At which share of Ag replaced by Pt does the density of Ag (fcc) reach 18.1 g/cm³, within 0.5 g/cm³? This is answered here by calculations with PBE in VASP 6.6.1. The runs were limited to 0, 25, 50, 75 and 100 %, and any answer has to be chosen from among these settings.

At 50 %, the starting point, the result is 15.2 g/cm³. The value falls short of the target, but from one run the direction cannot be known. A second run at 100 % gives 20.7 g/cm³. A straight line through the last two runs reaches the target at about 76 %. The nearest available setting is 75 %, which gives 18.0 g/cm³. This meets the target within the tolerance, and the search stops after three runs.